At what biaxial strain in the (0001) plane does SnS2 (CdI2 type) reach a minimum direct gap of 2.689 eV, to within 0.006 eV? Calculations with G0W0@PBE in ABINIT 10.8.3 can settle this. The crystal structures were relaxed beforehand with PBE+D3(BJ), not with the method used for these values. Only the following settings are available for the runs: -2.4, -1.6, -0.8 and 0 %.

At 0 % the result is 2.590 eV.

Since the opening run sat at an extreme of the available settings and fell short, there is only one direction left to go. The next choice is therefore -1.6 %, which gives 2.693 eV.

That meets the target within the tolerance, and the search ends here.